This search addresses the share of Te replaced by S at which BiSb3Te4Se2 (single layer) attains a mean nearest-neighbour distance of 2.91 Å (tolerance 0.02 Å), using VASP at the PBEsol level. No settings other than 0, 25, 50, 75 and 100 % were available for the calculations.

A value of 2.68 Å results from the initial calculation at 100 %.
The value from the first run at an extreme setting was found to be too low, which left settings on one side only. 75 % was taken next and gave 2.72 Å.
The direction is confirmed but the distance is too short, so the next run is placed at 25 %. It results in 2.87 Å.
A linear estimate from the last two runs places the target near 12 %, so the closest available setting, 0 %, is used next and yields 2.97 Å.
No setting meets the tolerance. The neighbouring settings 0 % and 25 % give results either side of the target of 2.91 Å, but neither lies close enough. The nearer is 25 %, with 2.87 Å, and a straight line between the two results reaches 2.91 Å at about 15 %.